### Finding the share of As replaced by P that gives Al2SbAs (P3m1) a chosen volume per atom

This search looks for the share of As replaced by P that gives Al2SbAs (P3m1) a volume per atom of 25.38 Å³, to within 0.10 Å³. Each run is a SevenNet-0+D3(BJ) calculation in SevenNet 0.13.0. Runs can be made at 0, 33.3, 66.7 and 100 % only.

At 33.3 %, the first result is 25.16 Å³. The value is too low. With only one run, the direction is unclear. A run at 0 % gives 25.72 Å³. The results for 0 % and 33.3 % lie on either side of the target of 25.38 Å³. These two settings are neighbours, so no setting between them is available. Neither result is within the tolerance. The nearer one is 33.3 %, at 25.16 Å³. A straight line between them gives about 20 %.